To find which of 11 crystals that contain oxygen reached a density of 5.744 g/cm³, within 0.100 g/cm³, candidates were calculated singly with PBEsol in VASP.

The table gives the mean atomic mass of each candidate, known in advance.

| candidate | mean atomic mass (u) |
|---|---|
| Li4ReO4 (I4/m) | 31 |
| ScFe2BiO6 (C2/m) | 46 |
| BeSiCO (Amm2) | 16 |
| Zr7As4O8 (P-1) | 56 |
| Ca12BiSb3P2O3 (Fmm2) | 55 |
| Ba4SO3 (Pm-3m) | 79 |
| Y2SiSnO7 (Cm) | 40 |
| Mn2SO (P2_1/m) | 39 |
| Sr2NbBiO6 (Pmm2) | 57 |
| InAgSO (P3m1) | 68 |
| CsK3P2O6F2 (Pmn2_1) | 32 |

The choice of candidates drew on a pattern seen earlier in crystals that contain oxygen: where the mean atomic mass was higher, the density was mostly higher as well. First came Ca12BiSb3P2O3, and its density turned out to be 3.843 g/cm³. That was too low, so the next candidate had a higher mean atomic mass: InAgSO, with 68 u. It gave 5.859 g/cm³. With the result too high, the next pick was Sr2NbBiO6, whose mean atomic mass was lower at 57 u. It gave 5.718 g/cm³. This crystal met the target, and the search ended there.